Aim: among 11 crystals of space group P6_3mc, find one with an effective electron mass of 0.34 mₑ, within 0.03 mₑ. Candidates are calculated one by one with r2SCAN in VASP. The minimum direct gap of every candidate is already known from earlier calculations. The values are these.

\begin{tabular}{lr}
\hline
candidate & minimum direct gap (eV) \\
\hline
KSnSb & 0.56 \\
AlGa2N3 & 2.97 \\
ZnS & 2.76 \\
MgO & 4.32 \\
LiCdSb & 0.52 \\
TiSiO4 & 4.56 \\
Zn3TeSe2 & 1.07 \\
AlGa2P3 & 2.01 \\
Ba3BPO7 & 3.87 \\
AlGa2As3 & 1.22 \\
CuCSN & 2.71 \\
\hline
\end{tabular}

For crystals of space group P6_3mc, earlier results link a larger minimum direct gap with a larger effective electron mass in most cases. That trend steers the choice of candidate.

For Zn3TeSe2, the first candidate, the effective electron mass is 0.13 mₑ.

Below the target, so the search moves to a larger minimum direct gap. AlGa2As3, with 1.22 eV, gives 0.08 mₑ.

AlGa2As3 does not follow the guide: its result is further off. Minimum direct gap alone does not decide the matter, and the search continues. Since the value is too low, AlGa2P3 is chosen for its larger minimum direct gap of 2.01 eV. Its result is 0.34 mₑ.

That result meets the target of 0.34 mₑ, and the search stops after three runs.